The question is at which share of In replaced by Ga the maximum zone-centre vibration frequency of InN (wurtzite) reaches 678 cm⁻¹, within 6 cm⁻¹. This is answered by calculations with PBEsol in VASP 6.6.1. Runs can only be performed at the following settings: 0, 25, 50, 75 and 100 %.

The initial run was done at 75 % and yields 662 cm⁻¹. The value is below the target. Since a single run does not show which way to go, a second one was made at 25 %, giving 602 cm⁻¹. A straight line through the last two runs reaches the target at about 88 %. The nearest available setting is 100 %, which gives 677 cm⁻¹. The result is close enough to the target of 678 cm⁻¹, and three runs were needed in total.